This memo records a search for the thickness of a film with (10-10) faces at which MnCrTe2 (P-3m1) has a density of states near the Fermi level of 0.72 states/eV per atom, within 0.01 states/eV per atom, using PBEsol in GPAW. The set of permitted settings is 3.5, 7.1, 10.6 and 14.2 Å. Runs outside this set are not possible.

Starting at 7.1 Å, the calculation gives 0.62 states/eV per atom. The value is too low, and the direction of change is not yet known. A second run at 10.6 Å gives 0.58 states/eV per atom. Since the last step moved away from the target, the next setting is 3.5 Å, on the other side. The result is 0.72 states/eV per atom. This satisfies the tolerance, so no further runs are needed. Total: three runs.